Calculations with LDA, performed in VASP, are used to locate the strain along [0001] under uniaxial stress at which Al3CoAu (P3m1) has a uniaxial stress of 4.372 GPa, within 0.500 GPa. Calculations are available only at the following settings: -2, -1, +1 and +2 %.

A first calculation at -2 % yields -5.574 GPa.
It is well established that more stretching needs more tensile stress. As the current result was too low, the setting -1 % was the sensible next choice, and it returned -2.664 GPa.
A straight line through the last two runs reaches the target at about +1.4 %. The nearest available setting is +1 %, which gives 2.393 GPa.
On a linear estimate from the last two runs, the target lies near +1.8 %. The nearest setting on offer is +2 %, with a result of 4.559 GPa.
This meets the target within the tolerance, and four runs were needed in all.

For reference, all of the runs discussed so far are collected in the following table, in the sequence in which they were made.

| strain (%) | uniaxial stress (GPa) |
|---|---|
| -2 | -5.574 |
| -1 | -2.664 |
| 1 | 2.393 |
| 2 | 4.559 |